Find the pressure for which the mean nearest-neighbour distance of KNaAl2Ge2 (P4mm) equals 2.70 Å, within 0.01 Å. The calculations use PET-OMAD-S and run in UPET. The allowed settings are 0, 2, 4, 6 and 8 GPa. We cannot run a calculation at any other setting.

Start with 0 GPa. The calculation returns 2.81 Å. The value so far is too high. We know that pressure usually brings the atoms closer together. So the next setting is 4 GPa, on the side this points to. It gives 2.75 Å. The last two runs define a straight line. On it, the target lies at roughly 7.3 GPa. The closest setting we can use is 8 GPa, which gives 2.70 Å. The target of 2.70 Å is reached within the tolerance. The search ends after three runs.